The task is to find the pressure at which SrTi2PbO6 (Pmm2) has a minimum direct gap of 2.24 eV, within 0.01 eV. The calculations are carried out with PBE in GPAW. Calculations are possible at 0, 4, 8, 12 and 16 GPa, but not at any setting in between.

At 0 GPa, the first calculation gives 2.85 eV. At the extreme setting the value is too high. With no setting further out to try, the search has to continue on the opposite side, and 4 GPa is the next candidate. Its result is 2.24 eV. This result is close enough to the target, so no further runs are needed.